### The elastic constant C11 of elemental crystals and a search for a target value

Here the question is which of 12 elemental crystals has an elastic constant C11 of 249.7 GPa, within 20.0 GPa. To answer it, I calculate the elastic constant C11 with LAK in VASP, one crystal at a time. The following table lists the mean nearest-neighbour distance for every candidate, as known from earlier calculations.

| candidate | mean nearest-neighbour distance (Å) |
|---|---|
| Au (fcc) | 3.01 |
| Ti (fcc) | 2.95 |
| Ru (fcc) | 2.71 |
| Sn (diamond) | 2.91 |
| Na (bcc) | 3.64 |
| Ge (diamond) | 2.51 |
| Rh (fcc) | 2.74 |
| Co (fcc) | 2.54 |
| Pt (fcc) | 2.83 |
| Mo (bcc) | 2.77 |
| Ir (fcc) | 2.74 |
| Cr (bcc) | 2.48 |

Earlier results for elemental crystals show that those with a larger mean nearest-neighbour distance mostly have a lower elastic constant C11. I use this to guide my choice.

I start with Mo, whose elastic constant C11 comes out as 451.2 GPa.

To bring the value down, I go to a crystal with a larger mean nearest-neighbour distance: Au (3.01 Å). It gives 110.5 GPa.

If I draw a straight line through the last two results, the target falls at a mean nearest-neighbour distance of about 2.91 Å. The closest remaining candidate is Sn, at 2.91 Å, and it yields 58.1 GPa.

The rule of thumb fails for Sn: its result lies further from the target. So the mean nearest-neighbour distance is only part of the picture, and I keep searching. To bring the value up, I go to a crystal with a smaller mean nearest-neighbour distance: Pt (2.83 Å). It gives 245.4 GPa.

This is the crystal I was looking for, so the search ends here.